A crystal with a target elastic constant C33 among crystals that contain phosphorus

I wanted to find, among 16 crystals that contain phosphorus, one with an elastic constant C33 of 307.24 GPa give or take 10.00 GPa. Each candidate was calculated in turn with MACE-MPA-0+D3(BJ) in MACE.

Earlier calculations give the mean nearest-neighbour distance of each candidate, listed in the table below.

| candidate | mean nearest-neighbour distance (Å) |
|---|---|
| BiPTe2 (P3m1) | 2.90 |
| GePTe3 (R-3) | 2.61 |
| Ga2In3As3P2 (R3m) | 2.49 |
| NbP (I4_1md) | 2.49 |
| Ga3AsP2 (I-4m2) | 2.38 |
| CuSbPI (P3m1) | 2.62 |
| P2Te2Se (R-3m) | 2.69 |
| Al6GaP7 (R3m) | 2.36 |
| Mg2PBr (P-6m2) | 2.60 |
| Ca3Ag3As2P (P-62m) | 2.79 |
| Al3AsP2 (P3m1) | 2.37 |
| Al2AsP (R3m) | 2.38 |
| Li2TaPO6 (R-3) | 1.80 |
| Zn2PI (P3m1) | 2.41 |
| CaMgPCl (R3m) | 2.67 |
| In5SbAs2P2 (I-4m2) | 2.62 |

Among crystals that contain phosphorus, a larger mean nearest-neighbour distance has mostly gone with a lower elastic constant C33 in earlier results. I relied on that when picking candidates.

For Zn2PI, my first candidate, the elastic constant C33 is 55.56 GPa. The value is too low, so Li2TaPO6 is tried next for its smaller mean nearest-neighbour distance of 1.80 Å. It gives 308.05 GPa. So this is the crystal I was looking for.